At which biaxial strain in the (001) plane does the volume per atom of Rb2InCuCl6 (Fm-3m) reach 24.661 Å³, within 0.050 Å³? Calculations with PBEsol in VASP 6.6.1 answer this. We are restricted to runs at -2.4, -1.2, 0, +1.2 and +2.4 %.

At -1.2 %, the first calculation gives 24.862 Å³. It is known that stretching a crystal usually gives it more volume. Since the value so far is too high, this points the search toward -2.4 %, and that setting gives 24.632 Å³. That result is close enough to 24.661 Å³, and the search stops after two runs.